## Selecting crystals that contain oxygen by band gap

Among 12 crystals that contain oxygen, one with a band gap of 3.0 eV within 0.3 eV is sought. r2SCAN+D3(BJ) calculations in VASP 6.6.1 treat one candidate at a time. The following values of formation energy come from earlier calculations on the candidates.

| candidate | structure | formation energy (eV/atom) |
|---|---|---|
| ScAuO2 | P4/mmm | -1.543 |
| MgO | rock salt | -3.112 |
| CO2 | R-3c | -1.353 |
| ScHO2 | Cmc2_1 | -2.865 |
| CsAgO | Cmcm | -0.845 |
| Sb2AsO2 | C2/m | -0.832 |
| CdSn5O6 | P4mm | -1.304 |
| ZnCdSn2O4 | P4mm | -1.276 |
| SnSeO | P3m1 | -0.869 |
| AlGa2InO6 | Cm | -2.262 |
| SiO2 | P6_222 | -3.065 |
| ZrHfMo4O16 | C2/m | -2.595 |

In earlier results for crystals that contain oxygen, those whose formation energy is higher mostly have a smaller band gap. The selection follows this rule, restricted to crystals that contain oxygen.

The search begins with CdSn5O6, whose band gap comes out at 0.0 eV. The result falls short of the target. Next is AlGa2InO6, whose formation energy is lower at -2.262 eV/atom, and it gives 2.9 eV. With this result the crystal meets the target of 3.0 eV, after two runs in all.